The question was which of 12 crystals of space group Pmm2 that contain oxygen had a band gap of 1.366 eV, within 0.100 eV. We calculated the band gap one candidate at a time, with revTPSS in VASP. The geometries came from an earlier relaxation with PBE.

Each candidate came with a known mean atomic mass, shown below.

| candidate | mean atomic mass (u) |
|---|---|
| ZrTi2Pb3O9 | 63.50 |
| ZrHf2NbO8 | 55.76 |
| Ca2TiSnO6 | 34.27 |
| Zr3HfO8 | 48.35 |
| Sr2TiSnO6 | 43.78 |
| ZrHf2VO8 | 52.26 |
| HfNbPb2O6 | 78.18 |
| ZrHf2TaO8 | 63.10 |
| ZrHf2TiO8 | 52.01 |
| Nb2O5 | 37.97 |
| Ta2O5 | 63.13 |
| Sr2ZrSnO6 | 48.12 |

For crystals of space group Pmm2 that contain oxygen, earlier data linked mean atomic mass and band gap. A higher mean atomic mass mostly came with a smaller band gap. That guided which candidate we tried.

First came ZrHf2TaO8. Its band gap was 0.000 eV. Below the target. A crystal with a lower mean atomic mass was needed. We took ZrHf2VO8 (52.26 u), which gave 0.000 eV. Too low. The next candidate needed a lower mean atomic mass. Nb2O5 had 37.97 u and gave 1.418 eV. This was the crystal we were looking for. The search stopped.